A wanted band gap among crystals that contain tellurium

Goal: a band gap of 1.18 eV, with a tolerance of 0.09 eV. Candidates: 15 crystals that contain tellurium. Method: PBE0@PBE in GPAW, one crystal per run. These calculations used structures already relaxed with PBE. Candidates with their known mean atomic mass:

| candidate | mean atomic mass (u) |
|---|---|
| Y2TeO2 (I4/mmm) | 67.5 |
| Al2CdTe4 (I-4) | 96.7 |
| AlAgTe2 (I-42d) | 97.5 |
| GaAgTe2 (I-42d) | 108.2 |
| Pb4AsTe2Br (P-1) | 154.9 |
| Mg3TeSeS (P3m1) | 51.9 |
| Li2Te (antifluorite) | 47.2 |
| Zn4PTe2Br (Pmm2) | 78.4 |
| MgZnCd2Te4 (Cm) | 103.1 |
| ZnCdTe2 (Pmm2) | 108.2 |
| TeO2 (P4_12_12) | 53.2 |
| ZnBeTeSe (P3m1) | 70.2 |
| CaMgTeSe (R3m) | 67.7 |
| MgCd2HgTe4 (Cm) | 120.0 |
| Pb6Te3Se2S (C2) | 151.3 |

In earlier results on crystals that contain tellurium, mean atomic masses and band gaps mostly move in opposite directions: a higher mean atomic mass, a smaller band gap. That guides the choice. ZnCdTe2 comes first, with a band gap of 2.21 eV. To bring the value down, the next candidate has a higher mean atomic mass: Pb6Te3Se2S (151.3 u). It returns 1.56 eV. The last result is above the target, so the search moves to a higher mean atomic mass. Pb4AsTe2Br, with 154.9 u, gives 1.23 eV. Done in three runs: this crystal is the one that was looked for.